This entry looks for the shear strain between [001] and [010] at which Al2Ga3InAs6 (C2) has a minimum direct gap of 0.383 eV, within 0.009 eV. The runs use PBE in VASP 6.6.1. No setting other than 0, +1.8, +3.6 and +5.4 % is open for a run.

First run: 0.496 eV at 0 %. The search began at the end of the range. That first value was too high. So the remaining settings all lie on one side. Next comes +3.6 %, which gives 0.378 eV. That is within the allowed distance from 0.383 eV. The search is complete. By interpolation, exactly 0.383 eV corresponds to about +3.45 %.